Which of the crystals that contain magnesium has the wanted band gap

Out of 11 crystals that contain magnesium, we want one whose band gap comes to 0.92 eV, with a tolerance of 0.10 eV. The band gap is computed with LDA in GPAW, one candidate after another. Structure relaxation was done beforehand, using PBEsol. The following table gives the known mean atomic mass for each candidate.

| candidate | structure | mean atomic mass (u) |
|---|---|---|
| MgZnSi2O6 | Cm | 24 |
| MgZn2CdTe4 | Cm | 97 |
| MgTe2 | Pa-3 | 93 |
| MgCd3Te4 | Pm | 109 |
| MgZn3Hg2Se6 | Cm | 91 |
| MgCdSn2O6 | R3 | 47 |
| MgZn2O3 | P-3m1 | 34 |
| MgSe | rock salt | 52 |
| MgCdTe2 | P3m1 | 98 |
| Mg2Pd | P6_222 | 52 |
| SrMgO4 | P2_1/c | 29 |

For crystals that contain magnesium, earlier results suggest that the mean atomic mass and the band gap move in opposite directions: a higher mean atomic mass mostly means a smaller band gap. The choice of candidate follows this rule.

We start with MgZn2CdTe4, which gives 1.05 eV. We are above the target. The next crystal, MgCdTe2, has a higher mean atomic mass (98 u) and gives 1.16 eV. The result for MgCdTe2 breaks the rule of thumb, a reminder that the mean atomic mass is not the only factor. The search continues. We are above the target. The next crystal, MgCd3Te4, has a higher mean atomic mass (109 u) and gives 0.89 eV. Its value is close enough to 0.92 eV, which makes it the crystal we wanted. The search took three runs.